### Search for the biaxial strain in the (001) plane that gives GeSnSeS (Pmc2_1) the wanted band gap

For GeSnSeS (Pmc2_1), the biaxial strain in the (001) plane was sought at which the calculated band gap equals 0.68 eV within 0.02 eV. All runs used rev-vdW-DF2 in VASP. Only the settings -2, -1, 0, +1 and +2 % were accessible in the calculations.

The first run, at 0 %, gives 0.47 eV. Because the value is too low and one point alone gives no direction, the next run is placed at −2 %. It yields 0.28 eV. Joining the last two runs by a straight line gives an estimate of about +2.2 %, and the closest setting that can be used, +2 %, gives 0.68 eV. The result meets the target of 0.68 eV within the tolerance, which ends the search.

Below, the complete set of runs described in this section is given in the sequence in which they were made.

| strain (%) | band gap (eV) |
|---|---|
| 0 | 0.47 |
| −2 | 0.28 |
| 2 | 0.68 |